## GaAlSb2 (P-4m2): locating a target band gap as a function of pressure

The pressure at which the band gap of GaAlSb2 (P-4m2) reaches 0.50 eV, within 0.01 eV, is determined from PBEsol calculations performed with CP2K. Calculations were restricted to 0, 2, 4 and 6 GPa.

The search is started at 2 GPa, where 0.38 eV is obtained.
As this value lies below the target and the direction of change is not yet known, a second run is performed at 4 GPa, giving 0.44 eV.
Linear estimation based on the last two runs gives a setting of about 6.0 GPa. The run at 6 GPa, the closest available, results in 0.50 eV.
The result falls within the tolerance, and the search was terminated at this point.